The strain along [0001] under uniaxial stress at which the uniaxial stress of MgAl2GeC (P3m1) reaches -2.54 GPa, within 0.20 GPa, was determined from PBE calculations performed with Quantum ESPRESSO. Runs can be performed only at the settings -2.4, -1.2, +1.2 and +2.4 %, and no intermediate values are accessible.

A first run at +2.4 % gave 1.97 GPa.
The value obtained so far was too high. Since more stretching needs more tensile stress, the search moved to -1.2 %, which gave -1.18 GPa.
A linear estimate from the previous two runs suggests -2.8 %. Accordingly, -2.4 % was chosen as the nearest available setting, yielding -2.46 GPa.
This is within the tolerance, and the search was therefore ended.

The following table collects every run described in this section, in the sequence in which it was carried out.

| strain (%) | uniaxial stress (GPa) |
|---|---|
| 2.4 | 1.97 |
| -1.2 | -1.18 |
| -2.4 | -2.46 |